For AlGa3As3P (R3m), an ionisation energy of 5.217 eV is wanted, with a tolerance of 0.010 eV. The thickness of a film with (11-20) faces is changed from run to run, and the ionisation energy is calculated each time with LDA in CP2K. For the relaxation of the crystal structures, which was done before these calculations, PBEsol had been used. Runs are restricted to a fixed set of settings, namely 4, 6, 7.9 and 9.9 Å.

To begin with, a calculation is made at 9.9 Å. It gives 5.176 eV. The first run was made at an end of the range, and the value obtained was too low. Only the settings on one side therefore remain, so 6 Å is tried next. It gives 5.258 eV. The target is enclosed by the results at 6 Å and 9.9 Å. For this reason 7.9 Å, between them, is tried next. It gives 5.224 eV. This is within the tolerance, so the search is complete.